Finding the pressure that gives PtPb4 (P4/nbm) the lattice parameter a we want

We want the pressure at which the lattice parameter a of PtPb4 (P4/nbm) reaches 6.607 Å, within 0.007 Å, and we find it with PBEsol calculations in Quantum ESPRESSO. We can only run calculations at 0, 1.5, 3, 4.5 and 6 GPa, so those are the settings we have to work with.

We begin with 0 GPa, which gives 6.715 Å. Right now we are too high. Here the physics helps: pressure usually shortens the lattice parameters. That points us to 3 GPa, which gives 6.640 Å. If we draw a straight line through the last two points, it reaches the target near 4.3 GPa. We run the closest available setting, 4.5 GPa, and get 6.605 Å. We now hit 6.607 Å within the tolerance, which finishes the search after three runs.